Which of 15 crystals of 5 elements has a volume per atom of 20.3 Å³, within 0.5 Å³? The volume per atom is calculated for one candidate at a time, with r2SCAN+rVV10 in the unnamed code. The mean atomic mass is already available for each candidate. It is shown in the table.

| candidate | mean atomic mass (u) |
|---|---|
| Cu4SiGeSn2O12 (R3) | 39 |
| TaNbW2Se4S4 (P-6m2) | 90 |
| TiNbW2Se4S4 (P-6m2) | 79 |
| W2Mo2Te5Se2S (Cm) | 116 |
| Sr4TaNbAl2O12 (I4/mmm) | 44 |
| Ba4TaNbAl2O12 (I4/mmm) | 53 |
| CaTi2PbSO5 (Amm2) | 46 |
| BaTa2Al2Pb3O12 (I4mm) | 68 |
| Ge4TeSeSO (Pm) | 68 |
| Mg4SiGeSn2O12 (R3) | 31 |
| PH2C8OF3 (P-1) | 13 |
| Cd4SiGeSn2O12 (R-3) | 49 |
| PTeH2C8F3 (P-1) | 21 |
| Nb2WTe2Se2S2 (P3m1) | 94 |
| Ca4TaNbAl2O12 (I4/mmm) | 34 |

The search was guided by earlier results for crystals of 5 elements. In these, the volume per atom is mostly larger where the mean atomic mass is higher.

Sr4TaNbAl2O12 is calculated first. Its volume per atom comes out as 11.9 Å³.

This lies below the target. A higher mean atomic mass is needed. Nb2WTe2Se2S2 has 94 u and gives 22.9 Å³.

By a linear estimate, the target lies at a mean atomic mass of about 82 u. The nearest candidate left is TiNbW2Se4S4 (79 u). It gives 20.0 Å³.

The search ends with TiNbW2Se4S4. Its value of 20.0 Å³ meets the target.